# Search of crystals of space group P-3m1 for a given effective hole mass

Among 10 crystals of space group P-3m1, one with an effective hole mass of 0.838 mₑ, within 0.030 mₑ, is sought. Candidates are calculated one at a time with PBE+D3(BJ) in CP2K. Earlier calculations provide the band gap of every candidate, listed below.

```
candidate	band gap (eV)
CdH2O2	1.63
Sb2O3	0.30
BaLi2S2	2.81
CaH2O2	4.25
Bi2O3	0.95
As2O3	0.78
Ca2PF	0.44
Ca6SeSO4	1.19
Cs5RbI6	3.90
Ca2Sb2Te5	0.41
```

Among crystals of space group P-3m1, those with a larger band gap have mostly had a larger effective hole mass in earlier results, and the choice of candidates follows this.

Ca2Sb2Te5 comes first and gives 0.191 mₑ.

Too low, hence a larger band gap. BaLi2S2, at 2.81 eV, gives 0.631 mₑ.

A linear estimate from the last two results places the target near a band gap of 3.94 eV. The closest remaining candidate is Cs5RbI6, at 3.90 eV, giving 1.305 mₑ.

Search ended without a match after three runs. From the results and the search rule, the wanted crystal should have a band gap between 2.81 eV and 3.90 eV, but no untried candidate falls in that range. Closest result: BaLi2S2, at 0.631 mₑ.